Out of 13 crystals that contain nitrogen, the goal is one with a minimum direct gap of 7.65 eV, within 0.20 eV. Candidates are calculated one after another with G0W0@LDA in ABINIT. Before these calculations, the structures had been relaxed with a different method, r2SCAN. The mean atomic mass of each candidate, known in advance, is listed here.

| candidate | structure | mean atomic mass (u) |
|---|---|---|
| CuBC4N4 | P-43m | 18 |
| InAlN2 | P3m1 | 42 |
| B2PN | P-4m2 | 17 |
| Al3InN4 | P3m1 | 31 |
| AlBN2 | P3m1 | 16 |
| YGaN2 | P-4m2 | 47 |
| AlN | wurtzite | 20 |
| RbN3 | P4/mmm | 32 |
| GaAlN2 | P3m1 | 31 |
| NaN3 | C2/m | 16 |
| GaBN2 | P-4m2 | 27 |
| GaAl3N4 | P3m1 | 26 |
| ScAl3N4 | P3m1 | 23 |

A rule of thumb from earlier work on crystals that contain nitrogen: where the mean atomic mass is higher, the minimum direct gap is mostly smaller. This guides the choice here.

The first candidate is GaAl3N4, and its minimum direct gap comes out at 4.88 eV.

That is too low, so the next candidate should have a lower mean atomic mass: NaN3, with 16 u. It gives 7.75 eV.

So this crystal is the one, found after two runs.